The task is to determine the shear strain between [110] and [001] that brings the mean nearest-neighbour distance of Ga2SbAs (P-4m2) to 2.521 Å within 0.001 Å. All runs use PET-MAD-S 1.6 in UPET 0.3.1. Runs are available only at the following settings: 0, +1.12, +2.25 and +3.38 %.

The search starts at 0 %, which gives 2.530 Å. The extreme setting used first gave a value above the target, so the search continues on one side only, with +1.12 %. The result is 2.526 Å. The last two runs, joined by a straight line, give an estimate of about +2.5 %. The next run is at +2.25 %, the nearest setting available, and gives 2.522 Å. The target of 2.521 Å is met within tolerance, and the search stops here.